We have 10 crystals that contain calcium and want the one with a mean nearest-neighbour distance of 2.233 Å, allowing 0.020 Å. The mean nearest-neighbour distance is calculated with MACE-MPA-0 in MACE 0.3.16 for one candidate at a time.

Before starting, here is the mean atomic mass of every candidate:

```json
[
  {"candidate": "CaZr2PbO6", "structure": "Cmmm", "mean atomic mass (u)": 53},
  {"candidate": "SrCaCu2O4", "structure": "P4/mmm", "mean atomic mass (u)": 40},
  {"candidate": "Ca2Ga2HgO6", "structure": "R-3m", "mean atomic mass (u)": 47},
  {"candidate": "CaCdAsCl", "structure": "P-6m2", "mean atomic mass (u)": 66},
  {"candidate": "CaAlGaTe4", "structure": "I222", "mean atomic mass (u)": 92},
  {"candidate": "CaLaRu2O6", "structure": "Fm-3m", "mean atomic mass (u)": 48},
  {"candidate": "BaCaZr2O6", "structure": "Cmmm", "mean atomic mass (u)": 46},
  {"candidate": "Ca8ZnCdO10", "structure": "R-3m", "mean atomic mass (u)": 33},
  {"candidate": "BaCaHf2O6", "structure": "Fm-3m", "mean atomic mass (u)": 63},
  {"candidate": "CaLaBi2O6", "structure": "Fm-3m", "mean atomic mass (u)": 69}
]
```

For crystals that contain calcium, a higher mean atomic mass mostly goes with a larger mean nearest-neighbour distance, according to earlier results. This helps us decide which candidate to try.

The first candidate is Ca2Ga2HgO6, and its mean nearest-neighbour distance comes out as 1.931 Å.

Too low. Next is CaCdAsCl, whose mean atomic mass is higher, at 66 u. Its result is 2.712 Å.

A linear estimate gives a mean atomic mass of about 54 u for the target. The nearest remaining candidate is CaZr2PbO6 (53 u), which gives 2.208 Å.

Since we are below the target, we move to a higher mean atomic mass and try BaCaHf2O6, with a mean atomic mass of 63 u. This gives 2.249 Å.

We are within the tolerance now, so the search stops here with this crystal after four runs.